Matching a wanted Fermi velocity within crystals of space group R-3m that contain ruthenium

Among 8 crystals of space group R-3m that contain ruthenium, we seek one whose Fermi velocity equals 3.8 ×10⁵ m/s within 0.1 ×10⁵ m/s, evaluating the candidates one after another with PBE in Elk. The calculations start from structures that had already been relaxed with PBEsol.

The mean atomic mass is already known for every candidate and is listed in the table below.

\begin{tabular}{lr}
\hline
candidate & mean atomic mass (u) \\
\hline
RuW & 142.5 \\
CuRu & 82.3 \\
RuMo & 98.5 \\
RuWN2 & 78.2 \\
IrRu & 146.6 \\
NbRu & 97.0 \\
TaRu & 141.0 \\
NiRu & 79.9 \\
\hline
\end{tabular}

Earlier results for crystals of space group R-3m that contain ruthenium show that those with a higher mean atomic mass mostly have a higher Fermi velocity, and this guided the choice of candidates.

1. The search starts with RuW, for which the Fermi velocity is 5.6 ×10⁵ m/s.
2. The result is above the target, so NbRu, with a lower mean atomic mass of 97.0 u, is calculated next and gives 4.4 ×10⁵ m/s.
3. This is too high, so a crystal with a lower mean atomic mass comes next: NiRu, whose mean atomic mass is 79.9 u. It gives 3.8 ×10⁵ m/s.

That places it within the tolerance, and the search concludes after three runs.